### Tuning the film height of HfTeSe (single layer) by biaxial strain in its plane

This section determines the biaxial strain in its plane at which the film height of HfTeSe (single layer) reaches 3.275 Å, within 0.006 Å. The answer is obtained from PET-OMat-S calculations in UPET. The available runs are restricted to the settings -1, 0, +1 and +2 %.

Starting at 0 %, the calculation returns 3.314 Å.
This is above the target, and a single run does not show in which direction to move. A second run is therefore made at +2 %. It gives 3.241 Å.
A linear estimate from the last two runs places the target near +1.1 %. The closest setting available, +1 %, yields 3.277 Å.
This meets the target within the tolerance, and the search is concluded.